The search concerned 13 crystals that contain cadmium. A volume per atom of 12.26 Å³, with a tolerance of 0.80 Å³, was to be found, and the candidates were calculated one at a time at the r2SCAN level with VASP 6.6.1.

The mean atomic mass was available for every candidate in advance and is tabulated below.

| candidate | mean atomic mass (u) |
|---|---|
| Cd4Hg4Te6SeS (Pmm2) | 133.04 |
| Lu2CdS4 (spinel) | 84.37 |
| CdPbS2 (P3m1) | 95.93 |
| CdCO3 (Pnma) | 34.48 |
| CdN2 (P6/mmm) | 46.81 |
| MgZn2CdSi2O8 (C2/m) | 32.26 |
| Cs4CdNi3F12 (R-3m) | 52.41 |
| Cd4HgTe3Se2 (Imm2) | 119.10 |
| Cd3HgS4 (Pm-3m) | 83.26 |
| CdSnSe2 (P4/mmm) | 97.27 |
| CdHg2SnS4 (Pmmm) | 95.07 |
| MnCd (CsCl type) | 83.67 |
| ZnCd4Se5 (I-4m2) | 90.99 |

The selection is guided by earlier results for crystals that contain cadmium, in which a higher mean atomic mass mostly went with a larger volume per atom. The calculations began with CdN2, whose volume per atom came out as 17.74 Å³. Since the last result was too high, a candidate with a lower mean atomic mass was taken. For MgZn2CdSi2O8 (32.26 u), 10.18 Å³ was obtained. A linear estimate from the last two results indicated a mean atomic mass of about 36.26 u. The nearest remaining candidate, CdCO3 (34.48 u), yielded 11.92 Å³. This crystal is therefore the one that was sought, and the search is ended.